For MoSnS4 (single layer), we look for the biaxial strain in its plane at which the mean nearest-neighbour distance equals 2.455 Å within a tolerance of 0.001 Å. The answer is found by running PBEsol calculations in SIESTA at several settings. Calculations in this data set can be run only at -1, 0, +1 and +2 %, and no intermediate settings are available.

Starting at 0 %, the value obtained is 2.449 Å. The value so far was too low, and since stretching a crystal usually moves its atoms apart, the search moved to +2 %, which gave 2.455 Å. This meets the target of 2.455 Å within the tolerance, and the search stopped after two runs in total.